To find which of 8 crystals that contain copper has a band gap of 5.04 eV within 0.07 eV, candidates are calculated one at a time with G0W0@LDA in ABINIT 10.8.3. Structural relaxation was done beforehand with PBE, a different method from that of the calculations themselves. Already available for all candidates is the mean atomic mass, listed here:

| candidate | structure | mean atomic mass (u) |
|---|---|---|
| CuCl | wurtzite | 49.50 |
| CuBr | wurtzite | 71.72 |
| ScCuS2 | P3m1 | 43.16 |
| LiCuCl2 | P3m1 | 35.35 |
| CaCuF3 | P2/m | 32.12 |
| CuAgO | Cmme | 62.47 |
| CuI | wurtzite | 95.22 |
| Cu2O | Pn-3m | 47.70 |

For crystals that contain copper, earlier results suggest that the band gap is mostly smaller where the mean atomic mass is higher. The choice of candidates follows this trend.

The first candidate is ScCuS2, with a band gap of 1.89 eV. That is too low, so a crystal with a lower mean atomic mass comes next: CaCuF3, whose mean atomic mass is 32.12 u. It gives 5.02 eV. That matches the target of 5.04 eV, and the search stops with this crystal.